Search for a target mean nearest-neighbour distance among crystals of space group R-3m

Among 9 crystals of space group R-3m, we seek one with a mean nearest-neighbour distance of 2.54 Å within 0.04 Å. The mean nearest-neighbour distance is calculated for one candidate at a time with SevenNet-l3i5 in SevenNet. The table below lists the previously known mean atomic mass of each candidate.

```json
[
  {"candidate": "LiDy4MnCd2", "mean atomic mass (u)": 117.1},
  {"candidate": "TiNiSi4", "mean atomic mass (u)": 36.5},
  {"candidate": "MgPtO2", "mean atomic mass (u)": 62.8},
  {"candidate": "ZnSiN2", "mean atomic mass (u)": 30.4},
  {"candidate": "MgGeP2", "mean atomic mass (u)": 39.7},
  {"candidate": "Zr4HfO10", "mean atomic mass (u)": 46.9},
  {"candidate": "FeNi4Pt2", "mean atomic mass (u)": 97.3},
  {"candidate": "Hf2Ga2InN5", "mean atomic mass (u)": 68.1},
  {"candidate": "Pb2SeS", "mean atomic mass (u)": 131.4}
]
```

The choice of the next candidate is informed by earlier results for crystals of space group R-3m, in which the mean nearest-neighbour distance tends to be larger where the mean atomic mass is higher.

The first candidate is Pb2SeS, with a calculated mean nearest-neighbour distance of 3.04 Å.

The result being too high, the search proceeds to FeNi4Pt2, whose mean atomic mass of 97.3 u is lower. It returns 2.53 Å.

This crystal is therefore the one sought, and the search ends after two runs.